Which of the crystals of space group Cm that contain sulfur has the wanted density

Here, 11 crystals of space group Cm that contain sulfur are candidates, and the task is to find one whose density is 4.544 g/cm³, within 0.100 g/cm³. Density is calculated for each in turn with SevenNet-l3i5 in SevenNet 0.13.0.

The mean atomic mass of each candidate is already known and is listed below.

<table>
<tr><th>candidate</th><th>mean atomic mass (u)</th></tr>
<tr><td>La4Se3SO4</td><td>74.1</td></tr>
<tr><td>CuAgGeS3</td><td>56.7</td></tr>
<tr><td>Mg2TeS</td><td>52.1</td></tr>
<tr><td>Cd6TeSe2S3</td><td>88.0</td></tr>
<tr><td>HfSnS3O</td><td>68.2</td></tr>
<tr><td>Ge2TeS</td><td>76.2</td></tr>
<tr><td>Zn4Te2SeS</td><td>78.5</td></tr>
<tr><td>Cr5Te3S5</td><td>61.8</td></tr>
<tr><td>Tl3AsSe2S</td><td>125.4</td></tr>
<tr><td>NaLiY2S4</td><td>42.0</td></tr>
<tr><td>Li2Ga2Se3S</td><td>52.8</td></tr>
</table>

Guiding the choice here is a trend from earlier results for crystals of space group Cm that contain sulfur, in which a higher mean atomic mass mostly comes with a higher density.

1. NaLiY2S4 is the first candidate. Its density is 3.211 g/cm³.
2. Too low. Next comes HfSnS3O, whose mean atomic mass is higher at 68.2 u, and it gives 5.307 g/cm³.
3. From a linear estimate through the last two results, the target lies near a mean atomic mass of 58.7 u. The closest remaining candidate is CuAgGeS3, at 56.7 u, giving 4.537 g/cm³.

That value lies within the tolerance, and the search among crystals ends here after three runs.